For Li8HfO6 (R-3), find the biaxial strain in the (0001) plane at which the minimum direct gap comes to 5.651 eV within 0.010 eV. Each run is a calculation with LDA in GPAW. The crystal structures were relaxed beforehand with another method, PBEsol. Results can be obtained for -1.5, 0, +1.5 and +3 %, and for no other settings.

Run one is made at +1.5 % and gives 5.460 eV. Too low so far. A second run at 0 %, needed to see the direction, gives 5.620 eV. Since the last step helped but fell short, -1.5 % comes next. It gives 5.646 eV. Here the result meets the target of 5.651 eV within the tolerance, and the search is finished.